The question is which of 10 films that contain calcium reaches an ionisation energy of 4.22 eV, within 0.09 eV. Candidates are calculated one after another using r2SCAN in VASP. Earlier calculations give the band gap of every candidate:

| candidate | crystal structure | film | band gap (eV) |
|---|---|---|---|
| CaTiO3(001) | Pnma | 5.3 Å | 3.4 |
| CaWO4(101) | I4_1/a | 14.2 Å | 4.6 |
| CaH2(010) | Pnma | 3.5 Å | 4.1 |
| CaCl2(010) | Pnnm | 6.5 Å | 6.0 |
| CaBe2As2(11-20) | P-3m1 | 7.7 Å | 1.7 |
| CaI2(001) | Pnnm | 13.7 Å | 4.2 |
| CaZnO2(11-20) | R-3m | 6.4 Å | 2.0 |
| CaRu2O6(11-20) | P-31m | 5.2 Å | 0.3 |
| Ca2AuBi(110) | Heusler | 5.3 Å | 0.4 |
| CaZn2P2(10-11) | P-3m1 | 6.1 Å | 1.2 |

The choice follows earlier results for films that contain calcium: those with a larger band gap mostly have a higher ionisation energy as well.

First candidate: Ca2AuBi(110), with an ionisation energy of 3.32 eV. That is below the target, so the next candidate should have a larger band gap: CaBe2As2(11-20), whose band gap is 1.7 eV. It gives 4.26 eV. Close enough to 4.22 eV, so this crystal is the one looked for.